We ask at which strain along [0001] under uniaxial stress the mean nearest-neighbour distance of GaInP2 (P3m1) reaches 2.4067 Å, within 0.0007 Å, and answer with PBEsol calculations in Quantum ESPRESSO 7.5. Runs are available at -1, -0.5, 0, +0.5 and +1 % and at no other setting.

We start at +0.5 % and obtain 2.4100 Å. The value so far is too high. Since stretching a crystal usually moves its atoms apart, the search moves to −0.5 %, which gives 2.4031 Å. The linear estimate from the last two runs points to about +0.02 %, so we run at 0 %, the closest available setting. It yields 2.4065 Å. With this the search reaches 2.4067 Å within the tolerance and stops.